The pressure is varied until the minimum direct gap of Al2CO (P-6m2) lies within 0.01 eV of 1.79 eV. The minimum direct gap is obtained with LDA in Quantum ESPRESSO. The geometries used here come from an earlier relaxation with PBEsol. Only the settings 0, 3, 6 and 9 GPa are available for calculation.

At 0 GPa, the first run yields 1.71 eV. A value that is too low at the end of the range leaves only one direction open. This was the case for the first run. The next run used 6 GPa. The calculation gave 1.87 eV.

A straight line through the last two runs reaches the target at about 3.0 GPa. The nearest available setting is 3 GPa, which gives 1.79 eV. This result matches the target of 1.79 eV within the tolerance. The search ends here, after three runs.